**Which pressure gives Zr2HfTiO8 (P-42m) the change in volume per atom we want?**

Using PET-OMAD-S in UPET, we search for the pressure at which the change in volume per atom of Zr2HfTiO8 (P-42m) equals -4.11 % within 0.10 %. The available runs cover 2.5, 5, 7.5 and 10 GPa, and no other settings.

Our first run is at 2.5 GPa. The result is -1.11 %. With 7.5 GPa, the next run gives -3.13 %. This is the only direction left, because the first run used the last setting at one end of the range and its value was too high.

The linear estimate from the last two runs is about 9.9 GPa. Of the available settings, 10 GPa is nearest. It gives -4.05 %. That is close enough: 10 GPa gives -4.05 %, within the tolerance. The search is finished after three runs.